Matching a prescribed formation energy within a set of crystals of space group P4/mmm

Aim: a crystal among 10 crystals of space group P4/mmm with a formation energy of -1.04 eV/atom, within 0.10 eV/atom. Method: r2SCAN in the unnamed plane-wave code, one candidate at a time.

The table lists the known mean atomic mass of each candidate.

| candidate | mean atomic mass (u) |
|---|---|
| SrNb2PbO6 | 57.66 |
| InCuSn2 | 103.95 |
| Nb5Mo3 | 94.05 |
| Al5Co4Pt | 56.57 |
| TaMo5 | 110.12 |
| Ba4Zr3SnO12 | 56.68 |
| ZnHgS2 | 82.52 |
| NbWGe4 | 94.54 |
| NbMo2 | 94.94 |
| Zr2AsN | 67.84 |

Guide for the search: among crystals of space group P4/mmm, earlier results show that a higher mean atomic mass mostly comes with a higher formation energy.

For the first candidate, SrNb2PbO6, the result is -2.63 eV/atom. With the result below the target, I go to a higher mean atomic mass and calculate ZnHgS2 (82.52 u). It gives -0.30 eV/atom. The last value is too high. I continue with Zr2AsN, whose mean atomic mass of 67.84 u is lower, and get -1.03 eV/atom. This crystal is the one I was looking for, so the search ends here.